**Solution: choosing the biaxial strain in the (0001) plane that gives VCr3Si4 (R3) its wanted mean nearest-neighbour distance**

Using PW91 in GPAW 26.7.0, runs at several settings of biaxial strain in the (0001) plane are made until the mean nearest-neighbour distance of VCr3Si4 (R3) lies within 0.0010 Å of 2.3331 Å. At settings other than 0, +0.8, +1.6 and +2.4 %, no runs are possible.

A first calculation at +0.8 % yields 2.3397 Å.

Next step: 0 %, chosen because the value is too high and stretching a crystal usually moves its atoms apart. This run gives 2.3328 Å. Since this lies within the tolerance of the target value, no further runs are needed.